# Selection of a crystal by minimum direct gap from sheets that contain selenium

The aim was to find which of 11 sheets that contain selenium had a minimum direct gap of 1.202 eV, within 0.020 eV. The minimum direct gap was calculated with r2SCAN+rVV10 in VASP, one candidate at a time.

The following table gives the mean nearest-neighbour distance of the candidates, as found in earlier calculations.

```
candidate                            form  mean nearest-neighbour distance (Å)
GeSn2Se6                         2 layers                               2.6064
PtSe2       parallel, Se over a deeper Se                               2.5106
GeSb2Te3Se                   single layer                               2.8934
Sb4Se3S3                     single layer                               2.7365
SnSeS                            3 layers                               2.6264
SnSe                             2 layers                               2.7226
In2SeS                           2 layers                               2.5644
SiSeS                            3 layers                               2.3714
PtSnSe4                      single layer                               2.5507
HfTeSe                       single layer                               2.7382
Pt2Se3S                          2 layers                               2.4550
```

The choice of candidates followed earlier results for sheets that contain selenium, in which a larger mean nearest-neighbour distance mostly came with a smaller minimum direct gap. The first candidate was GeSb2Te3Se, with a minimum direct gap of 0.765 eV. The value lay below the target. GeSn2Se6, with a smaller mean nearest-neighbour distance of 2.6064 Å, was calculated next and gave 0.947 eV. Since the value was below the target, the search moved to a smaller mean nearest-neighbour distance with Pt2Se3S, at 2.4550 Å, which gave 1.191 eV. With this result, the crystal that had been sought was found after three runs.